The aim was to find the strain along [100] under uniaxial stress at which BiS2 (C2/m) attained a band gap of 0.959 eV within 0.010 eV. Calculations were performed with PBEsol in VASP. Only the settings -1.6, -0.8, 0, +0.8 and +1.6 % were available for the calculations.

A first calculation was performed at −1.6 % and yielded 0.791 eV.

With the first result too low at an end of the available range, all remaining candidates lay on a single side. 0 % was tried next and gave 0.904 eV.

Drawing a straight line through the last two points gave an estimate of about +0.78 %. The nearest available setting was +0.8 %, which gave 0.961 eV.

This value fell within the tolerance, so the search was concluded after three runs.